The question is which biaxial strain in the (0001) plane brings the mean nearest-neighbour distance of Si3N4 (P6_3/m) to 1.713 Å, within 0.002 Å. Each run uses PET-OMat-S+D3(BJ) in UPET 0.3.1. Runs can be made at -2, -1, 0, +1 and +2 % and at no other settings.

The search starts at +1 % and gets 1.743 Å. It is known that stretching a crystal usually moves its atoms apart. With the current value too high, the next setting is −1 %, giving 1.723 Å. A straight line through the last two runs reaches the target at about −2.0 %. The nearest available setting, −2 %, gives 1.712 Å. That meets the target of 1.713 Å within tolerance. The search stops here, after three runs.